Question: which of 11 gold-doped crystals has a gap between filled and empty levels of 0.54 eV, within 0.09 eV? The gap between filled and empty levels is calculated one candidate at a time with HSE06 in the unnamed plane-wave code.

The table lists the change in volume per atom of each candidate, taken from earlier calculations.

```
candidate      crystal structure                      defect  change in volume (%)
SiO2                      rutile  Au-doped, cell of 48 atoms                  3.57
BiFeO3                       R3c  Au-doped, cell of 40 atoms                  2.01
PbTiO3                      P4mm  Au-doped, cell of 40 atoms                  1.73
Pb7Se2S5                     P-1  Au-doped, cell of 28 atoms                 -1.14
CdCuAgSiTe4                  I-4  Au-doped, cell of 40 atoms                 -0.99
BaSi2                       Pnma  Au-doped, cell of 48 atoms                  0.19
CdSiP2                     I-42d  Au-doped, cell of 40 atoms                 -0.86
MgHgS2                        Cm  Au-doped, cell of 32 atoms                  0.10
TiO2                    I4_1/amd  Au-doped, cell of 30 atoms                  2.20
MnNiHO3                   Cmc2_1  Au-doped, cell of 24 atoms                  2.82
Ag2HgSiTe2Se2                 C2  Au-doped, cell of 32 atoms                 -0.97
```

For gold-doped crystals, earlier results link change in volume per atom and gap between filled and empty levels: where the change in volume per atom is larger, the gap between filled and empty levels is mostly larger as well. This sets the order of the search. First candidate: Au-doped SiO2, gap between filled and empty levels 2.29 eV. Too high, so a crystal with a smaller change in volume per atom is next: Au-doped BaSi2 (change in volume per atom 0.19 %). It gives 0.54 eV. This crystal meets the target within the tolerance. The search stops here.